A target band gap among crystals that contain selenium

Which of the 15 crystals that contain selenium has a band gap of 1.9 eV, within 0.1 eV? We calculate the band gap of one candidate after another with PBE+D3(BJ) in GPAW. The crystal structures had been relaxed beforehand with a different method, PBE.

The following list gives the known mean atomic mass for all candidates.

```
candidate	mean atomic mass (u)
Cd2SeSO8 (Amm2)	38.7
BeSe (zinc blende)	44.0
Cd2TeSe (R3m)	107.8
BiSbSe3 (Pnma)	113.5
RbCd2AsSe (I-4m2)	92.8
CuPb4Se4S4 (R3m)	102.8
KNa2Se3 (Amm2)	53.7
ZnCdSeS (I2_12_12_1)	72.2
ZnCdSe2 (P3m1)	83.9
Ag2GePbSe4 (I-4)	101.4
Cd6TeSe2S3 (P31m)	88.0
RbBiP2Se6 (P2_1)	83.0
MgZn2SeS2 (I-4m2)	49.7
Zn4Te3Se (P3m1)	90.4
MgZnCd2Se4 (Pm)	78.8
```

To decide which candidate to try, we rely on earlier results for crystals that contain selenium, in which those with a higher mean atomic mass mostly have a smaller band gap.

1. The first candidate is Cd2SeSO8, whose band gap comes out at 2.1 eV.
2. The value is too high. A higher mean atomic mass should help, so we take BeSe, whose mean atomic mass is 44.0 u, and obtain 4.0 eV.
3. The result for BeSe does not follow the expected trend and lies further from the target. So the mean atomic mass is not all that counts, and the search goes on. Since the result is above the target, we turn to a crystal with a higher mean atomic mass, namely RbCd2AsSe (92.8 u). It gives 0.0 eV.
4. Drawing a straight line through the last two results, we expect the target near a mean atomic mass of 69.6 u. The closest remaining candidate is ZnCdSeS (72.2 u), which yields 1.0 eV.
5. On a straight line through the last two points, the target corresponds to a mean atomic mass of about 53.7 u. We therefore take KNa2Se3, whose mean atomic mass of 53.7 u is the closest left, and obtain 0.2 eV.
6. With KNa2Se3, the value moved away from the target instead of towards it, which shows that the mean atomic mass is not the only factor. We continue the search. Since the result is below the target, we turn to a crystal with a lower mean atomic mass, namely MgZn2SeS2 (49.7 u). It gives 1.9 eV.

We have therefore found the crystal in question and can stop here.